# Screening crystals of space group P6_3mc by elastic constant C12

Which of 11 crystals of space group P6_3mc has an elastic constant C12 of 43.1 GPa, within 5.0 GPa? Candidates are calculated one at a time with PET-OMat-S+D3(BJ) using UPET 0.3.1.

For reference, the table gives the volume per atom of all candidates. The numbers are from earlier calculations.

```
candidate  volume per atom (Å³)
ZnPbTe2                   34.09
In2SbI                    40.04
In2SeS                    27.90
VInC2                     13.79
GaSe                      24.53
Al2SeS                    22.95
Ga2InSb3                  30.90
NbInC2                    15.36
AlSe                      24.56
TaInC2                    15.27
Ga2InAs3                  24.84
```

Candidates are chosen with one trend in mind. In earlier results for crystals of space group P6_3mc, those with a larger volume per atom mostly show a lower elastic constant C12. Candidate one is VInC2. Its calculated elastic constant C12 is 142.1 GPa. The value exceeds the target. The search moves to a larger volume per atom. Ga2InSb3 has 30.90 Å³ and gives 34.0 GPa. A linear estimate from the last two results points to a volume per atom near 29.46 Å³. The closest remaining candidate is In2SeS (27.90 Å³). Its result is 28.1 GPa. This goes against the rule of thumb. In2SeS moved the result away from the target. Factors other than the volume per atom play a part. Since the value falls short of the target, the next candidate should have a smaller volume per atom. The choice falls on Ga2InAs3 (24.84 Å³), which gives 44.2 GPa. This matches the target of 43.1 GPa within the tolerance. The search ends with this crystal.